The goal here is to find, among 14 films that contain arsenic, one with an ionisation energy of 5.16 eV, within 0.03 eV. Candidates were calculated one after another with PBE in VASP.

Earlier calculations give the following values of mean nearest-neighbour distance for the candidates.

```json
[
  {"candidate": "Ga3SbAsP(010)", "crystal structure": "Cm", "film": "6.2 Å", "mean nearest-neighbour distance (Å)": 2.45},
  {"candidate": "Al2GaAsP2(11-20)", "crystal structure": "P3m1", "film": "3.9 Å", "mean nearest-neighbour distance (Å)": 2.33},
  {"candidate": "Al2AsP(010)", "crystal structure": "Cm", "film": "11.9 Å", "mean nearest-neighbour distance (Å)": 2.39},
  {"candidate": "Al4SbAs2P(11-20)", "crystal structure": "P3m1", "film": "8.2 Å", "mean nearest-neighbour distance (Å)": 2.44},
  {"candidate": "Ga5Sb3As2(11-20)", "crystal structure": "R3m", "film": "8.5 Å", "mean nearest-neighbour distance (Å)": 2.58},
  {"candidate": "Ga2In3As3P2(11-20)", "crystal structure": "R3m", "film": "8.4 Å", "mean nearest-neighbour distance (Å)": 2.49},
  {"candidate": "Ga2In3As4P(100)", "crystal structure": "Imm2", "film": "6.3 Å", "mean nearest-neighbour distance (Å)": 2.55},
  {"candidate": "AlGaSbAs(11-20)", "crystal structure": "P3m1", "film": "6.3 Å", "mean nearest-neighbour distance (Å)": 2.52},
  {"candidate": "GaAs(110)", "crystal structure": "zinc blende", "film": "14.3 Å", "mean nearest-neighbour distance (Å)": 2.48},
  {"candidate": "In5Sb2As2P(11-20)", "crystal structure": "R3m", "film": "4.5 Å", "mean nearest-neighbour distance (Å)": 2.66},
  {"candidate": "Al2SbAs(11-20)", "crystal structure": "P3m1", "film": "8.4 Å", "mean nearest-neighbour distance (Å)": 2.51},
  {"candidate": "Al2GaAs2P(010)", "crystal structure": "Imm2", "film": "12.0 Å", "mean nearest-neighbour distance (Å)": 2.41},
  {"candidate": "In5As3P2(11-20)", "crystal structure": "R3m", "film": "6.5 Å", "mean nearest-neighbour distance (Å)": 2.61},
  {"candidate": "Ga4InSb2As3(010)", "crystal structure": "Imm2", "film": "8.5 Å", "mean nearest-neighbour distance (Å)": 2.55}
]
```

Earlier results for films that contain arsenic show that those with a larger mean nearest-neighbour distance mostly have a lower ionisation energy. This guides the choice of the next candidate.

A first calculation for Ga2In3As4P(100) yields an ionisation energy of 4.91 eV.

Too low, so we looked for a smaller mean nearest-neighbour distance. The choice is GaAs(110), whose mean nearest-neighbour distance is 2.48 Å, and the result is 4.89 eV.

Here GaAs(110) moved the result away from the target, against expectation from the rule of thumb. The mean nearest-neighbour distance alone does not settle it, and we go on. Since the value is too low, the next candidate should have a smaller mean nearest-neighbour distance. That is Al2GaAs2P(010), at 2.41 Å, and it yields 5.26 eV.

Drawing a straight line through the two most recent results gives a mean nearest-neighbour distance of roughly 2.43 Å. Among those left, Al4SbAs2P(11-20) (2.44 Å) is nearest, and its result is 5.18 eV.

The search is finished: this is the crystal that was sought, found after four runs.